# Finding a crystal with the right surface energy among films that contain silicon

We have 9 films that contain silicon, and we want the one whose surface energy comes to 0.91 J/m², give or take 0.06 J/m². Each candidate gets its own PBE calculation in VASP 6.6.1. From earlier calculations, we already know the mean nearest-neighbour distance of each candidate:

| candidate | crystal structure | film | mean nearest-neighbour distance (Å) |
|---|---|---|---|
| NbReSi(10-10) | P-62m | 17.8 Å | 2.53 |
| Ni2SiGe(001) | P2_1 | 14.1 Å | 2.33 |
| TiTaSi2(100) | Immm | 3.6 Å | 2.55 |
| TiSi2(100) | Fddd | 8.4 Å | 2.49 |
| CoPdSi2(001) | P2_1 | 4.7 Å | 2.35 |
| TaSi2(0001) | P6_222 | 11.0 Å | 2.59 |
| VW3Si8(010) | Immm | 11.8 Å | 2.55 |
| VW2Si4Ge2(010) | Fmmm | 8.0 Å | 2.54 |
| NiRuSi2(100) | P2_1 | 13.8 Å | 2.38 |

Earlier results give a useful rule for films that contain silicon: where the mean nearest-neighbour distance is larger, the surface energy is mostly higher as well. We let this guide the choice.

First up is VW2Si4Ge2(010), with a surface energy of 1.89 J/m².

The result exceeds the target, so a smaller mean nearest-neighbour distance is needed. CoPdSi2(001) has 2.35 Å and gives 0.92 J/m².

That settles it: this is the crystal we were looking for, found after two runs.